The task in this entry is to find the share of Os replaced by Ru at which the linear thermal expansion coefficient at 300 K of OsSi (CsCl type) comes to 8.10 ×10⁻⁶/K, with a tolerance of 0.08 ×10⁻⁶/K. I use PET-OMAD-S in UPET 0.3.1. I can only run calculations at the following settings: 0, 25, 50, 75 and 100 %.

The first run, at 75 %, gives 9.37 ×10⁻⁶/K. The value is above the target. A single run does not tell me the direction, so I try 100 % next and get 9.65 ×10⁻⁶/K. The step took the value further from the target, so I move to 50 % on the other side and obtain 8.99 ×10⁻⁶/K. I keep going the same way, to 0 %, since the last step did not go far enough. It yields 8.12 ×10⁻⁶/K. This meets the target of 8.10 ×10⁻⁶/K within the tolerance, so no further run is needed.